Choosing one of the crystals of space group Cmcm by its shortest interatomic distance

Among 12 crystals of space group Cmcm, I searched for the one whose shortest interatomic distance is 0.987 Å, with a tolerance of 0.050 Å. I calculated the shortest interatomic distance for each candidate in turn using PBEsol in the unnamed code. The table below lists the mean atomic mass of each candidate, which was already known.

```
candidate  mean atomic mass (u)
HfSi2                        78
InSb                        118
TlBr                        142
ZrSi2                        49
TiAl2O5                      23
TiSi2                        35
HfGe2                       108
FeB                          33
NaOH                         13
ZrSi                         60
CaIrO3                       56
Rb2PdP2                      68
```

My choice was guided by a trend in earlier results for crystals of space group Cmcm: those with a higher mean atomic mass mostly also have a larger shortest interatomic distance.

1. I began the search with HfSi2 and obtained 2.412 Å.
2. To bring the result down, I went to NaOH, which has a lower mean atomic mass (13 u). Its result was 0.974 Å.

This crystal is the one I was looking for, so the search ended there.